Among 12 crystals that contain potassium, which has a maximum zone-centre phonon frequency without LO shift of 221.72 cm⁻¹? We accept a deviation of 20.00 cm⁻¹. The maximum zone-centre phonon frequency without LO shift comes from PET-MAD-S 1.6 calculations in UPET 0.3.1, one candidate at a time. From earlier calculations, the candidates have these mean nearest-neighbour distances:

\begin{tabular}{lrr}
\hline
candidate & structure & mean nearest-neighbour distance (Å) \\
\hline
KMg2Ga & F-43m & 3.23 \\
K2HgAs & P6\_3/mmc & 3.25 \\
K2SnPbH6 & P4/mmm & 2.36 \\
K2Na3F5 & I4/mmm & 2.32 \\
K4ZnAs2 & R-3m & 2.90 \\
K2SnAs2 & Ibam & 2.94 \\
CsKHfF6 & P3m1 & 2.20 \\
K2Sn2SbP & P3m1 & 2.99 \\
KInSn & half-Heusler & 3.20 \\
K2AgWCl6 & Fm-3m & 2.68 \\
K2GeSnI6 & Pm & 2.98 \\
RbKAs2F12 & P-1 & 1.89 \\
\hline
\end{tabular}

Among crystals that contain potassium, those with a larger mean nearest-neighbour distance mostly have a lower maximum zone-centre phonon frequency without LO shift, according to earlier results. The search follows this. Starting with RbKAs2F12, we obtain 730.02 cm⁻¹. We need to come down, so we choose K2AgWCl6, whose mean nearest-neighbour distance is larger, at 2.68 Å. This gives 348.38 cm⁻¹. A straight line through the last two results puts the target at a mean nearest-neighbour distance of about 2.94 Å. The closest remaining candidate is K2SnAs2, at 2.94 Å. It gives 230.92 cm⁻¹. So this crystal is the one. The search took three runs.